### Films that contain fluorine: identification of a crystal with a specified ionisation energy

Target: an ionisation energy of 6.05 eV within 0.10 eV, among 13 films that contain fluorine. Each candidate was calculated individually with PBE using GPAW 26.7.0.

Values of the mean nearest-neighbour distance from earlier calculations are collected below for all candidates.

| candidate | crystal structure | film | mean nearest-neighbour distance (Å) |
|---|---|---|---|
| CsRbClF(110) | P4mm | 9.5 Å | 2.8666 |
| Rb2SnF6(11-20) | P-3m1 | 9.3 Å | 2.1836 |
| LuF3(11-20) | P-3m1 | 7.7 Å | 2.1598 |
| KF(001) | – | 14 Å, K at the surface | 2.6885 |
| RbAlF4(100) | P4/mbm | 7.8 Å | 1.9751 |
| Cd2SnF6(100) | I4/mmm | 5.9 Å | 2.3207 |
| BaClF(100) | P4/nmm | 8.9 Å | 2.7739 |
| NaF(001) | rock salt | 11.7 Å | 2.3427 |
| SrF2(311) | fluorite | 5.3 Å | 2.3199 |
| BaSnF6(11-20) | R-3 | 3.8 Å | 2.0772 |
| NaMnF4(001) | P2_1/c | 5.6 Å | 1.9169 |
| K2TiF6(10-10) | P-3m1 | 5.0 Å | 2.0865 |
| CsNaF2(11-20) | R-3m | 7.6 Å | 2.3926 |

Earlier results for films that contain fluorine show that those with a larger mean nearest-neighbour distance mostly have a lower ionisation energy. This trend guided the choice of candidates. First, NaF(001) was calculated. The result is 6.81 eV. The value lies above the target. KF(001), whose mean nearest-neighbour distance is larger at 2.6885 Å, was calculated next and gives 5.98 eV. This crystal is the one sought, and the search ends after two runs.